## A target volume per atom sought across crystals of three elements

The aim is to identify, among 11 crystals of three elements, a crystal whose volume per atom is 12.18 Å³ to within 0.40 Å³. Candidates are calculated one after another with MACE-MPA-0+D3(BJ) using MACE 0.3.16. For every candidate, the mean atomic mass is available in advance, as shown here.

| candidate | structure | mean atomic mass (u) |
|---|---|---|
| Ba3In2O6 | I4/mmm | 67 |
| Mo2TeSe3 | P3m1 | 93 |
| Sc2Si2O7 | C2/m | 23 |
| Al2BP3 | Imm2 | 26 |
| AlAsO4 | I-4 | 28 |
| CdHg3Br8 | Pmm2 | 113 |
| MgZn3O4 | Pm | 36 |
| SnSiO4 | I4_1/amd | 35 |
| GeSnS4 | P-42_1m | 53 |
| HfGe3O8 | Cm | 44 |
| Zn2P2O7 | C2/m | 28 |

The choice of candidate is guided by earlier results for crystals of three elements: where the mean atomic mass is higher, the volume per atom is mostly larger as well. For Zn2P2O7, the first crystal calculated, the volume per atom is 10.94 Å³. This result is too low. A crystal with a higher mean atomic mass is therefore next. This is SnSiO4, with a mean atomic mass of 35 u. It gives 10.79 Å³. Contrary to the tendency assumed, SnSiO4 gives a result further from the target. Other factors besides the mean atomic mass evidently play a part. Since the result is below target, HfGe3O8 is chosen for its higher mean atomic mass of 44 u. It gives 11.88 Å³. The search therefore ends with this crystal, having required three runs in total.